We have 10 crystals of space group R3. We want one whose density is 5.077 g/cm³, give or take 0.060 g/cm³. Candidates are calculated one by one with BLYP in SIESTA 5.4.2. The table below gives the known mean atomic mass of each candidate.

```
candidate  mean atomic mass (u)
V3CrO6                    30.08
LaGa2BiO6                 58.33
Mn3CrO6                   31.28
ScGa2BiO6                 48.94
Mn2CoSnO6                 38.35
CrFe3O6                   31.55
Na2TaNbO6                 41.58
Al3BiO6                   38.59
Mn2FeSnO6                 38.04
Mn2CdSnO6                 43.70
```

Earlier results for crystals of space group R3 show a pattern. Those with a higher mean atomic mass mostly have a higher density. This guides our choice. Start with Al3BiO6. The calculated density is 5.952 g/cm³. The result is above the target. We move to V3CrO6, with a lower mean atomic mass of 30.08 u. Its result is 4.838 g/cm³. A straight line through the last two results puts the target at a mean atomic mass of about 31.91 u. Of the candidates left, CrFe3O6 comes nearest, at 31.55 u, and it gave 5.048 g/cm³. That is the crystal we wanted. It took three runs.